## Matching a target ionisation energy within films with (100) faces

Using HISS in the unnamed code, candidates among 10 films with (100) faces are calculated one by one until one has an ionisation energy within 0.06 eV of 6.63 eV. All structures come from an earlier relaxation with HSE06, a different method.

Known band gaps of the candidates, from earlier calculations, are listed below.

```json
[
  {"candidate": "Cd2SiSnP4(100)", "crystal structure": "I-4", "film": "8.6 Å", "band gap (eV)": 1.663},
  {"candidate": "BeAg2SnS4(100)", "crystal structure": "I-4", "film": "11.3 Å", "band gap (eV)": 2.924},
  {"candidate": "Cd3Hg2SeS4(100)", "crystal structure": "I-4m2", "film": "8.3 Å", "band gap (eV)": 2.122},
  {"candidate": "Ag3AsS4(100)", "crystal structure": "Pmn2_1", "film": "11.6 Å", "band gap (eV)": 2.802},
  {"candidate": "CdSn4Se5(100)", "crystal structure": "I4/m", "film": "9.3 Å", "band gap (eV)": 1.167},
  {"candidate": "SrAlGaSe4(100)", "crystal structure": "P4/nbm", "film": "11.5 Å", "band gap (eV)": 3.482},
  {"candidate": "Ba2HfSe4(100)", "crystal structure": "I4/mmm", "film": "5.1 Å", "band gap (eV)": 2.780},
  {"candidate": "AlAgHg2S4(100)", "crystal structure": "I-42m", "film": "8.6 Å", "band gap (eV)": 2.931},
  {"candidate": "Zn3Hg2Se5(100)", "crystal structure": "Imm2", "film": "6.2 Å", "band gap (eV)": 2.504},
  {"candidate": "TaZn2N3(100)", "crystal structure": "Cmc2_1", "film": "14.6 Å", "band gap (eV)": 3.978}
]
```

Among films with (100) faces, a larger band gap has mostly gone with a higher ionisation energy in earlier results, so the search uses this as a guide.

The search begins with Cd3Hg2SeS4(100), which gives 6.40 eV. Too low. Next is Zn3Hg2Se5(100), chosen for its larger band gap of 2.504 eV, and it gives 6.38 eV. With Zn3Hg2Se5(100), the result moved away from the target, which the rule of thumb did not predict. Band gap is not everything, and the search continues. Since the value is too low, the search moves to a larger band gap. The choice is Ba2HfSe4(100) (2.780 eV), which gives 5.49 eV. Against the rule of thumb, Ba2HfSe4(100) moved the value away from the target. The band gap alone does not decide, and the search goes on. Since the value is too low, the search moves to a larger band gap. The choice is TaZn2N3(100) (3.978 eV), which gives 6.61 eV. Match found. The search is complete after four runs.